This report tracks a search: we vary the biaxial strain in the (0001) plane for ZrWC2 (P-6m2) until its density reaches 10.37 g/cm³ within 0.03 g/cm³, calculating with PBEsol in GPAW. At present the workflow accepts just the settings -1.2, 0, +1.2 and +2.4 %.

Our first run uses 0 % and returns 10.79 g/cm³. The current value is too high, and stretching a crystal usually lowers its density. The next run therefore uses +1.2 % and returns 10.58 g/cm³.

A linear estimate from the last two runs puts the target near +2.4 %. We run the nearest available setting, +2.4 %, and get 10.37 g/cm³. That meets the tolerance, and the search for 10.37 g/cm³ ends here.

For reference, the table below gives each run described so far, in the order of execution.

| strain (%) | density (g/cm³) |
|---|---|
| 0 | 10.79 |
| 1.2 | 10.58 |
| 2.4 | 10.37 |